Suppose an effective hole mass of 2.0 mₑ is required, within 0.1 mₑ. Which of 12 crystals that contain zinc provides it? We calculate candidates one at a time, using GPAW with PBEsol. For each candidate, the band gap from earlier calculations is listed here.

| candidate | structure | band gap (eV) |
|---|---|---|
| Mg3ZnGe2O8 | P-3m1 | 2.75 |
| ZnCd5SeS5 | P3m1 | 0.70 |
| Zn4SeS3 | Pm | 1.76 |
| Mg3ZnCd2Se6 | P1 | 1.46 |
| LiZnPSe4 | I-4 | 1.56 |
| Zn5Cd3S8 | P3m1 | 1.21 |
| ZnCd3Si2Ge2O12 | P1 | 1.99 |
| ZnCd4Se3S2 | Imm2 | 0.70 |
| ZnCdC2O6 | R32 | 3.16 |
| MgZn2BeTe4 | P3m1 | 1.67 |
| ZnPbS2 | P3m1 | 0.65 |
| Zn3HgTe4 | Cm | 0.64 |

Among crystals that contain zinc, earlier results show that the effective hole mass is mostly larger where the band gap is larger. This rule guides the search.

A first calculation on ZnCd3Si2Ge2O12 returns 1.7 mₑ. Too low, then. Next is Mg3ZnGe2O8, whose band gap of 2.75 eV is larger, and it yields 1.5 mₑ. Contrary to expectation, Mg3ZnGe2O8 takes us further from the target, a sign that band gap is not all that counts. We continue searching. As the value falls short of the target, the next candidate should have a larger band gap. This is ZnCdC2O6, at 3.16 eV, which gives 2.0 mₑ. Here we have found the crystal in question, and no further run is needed.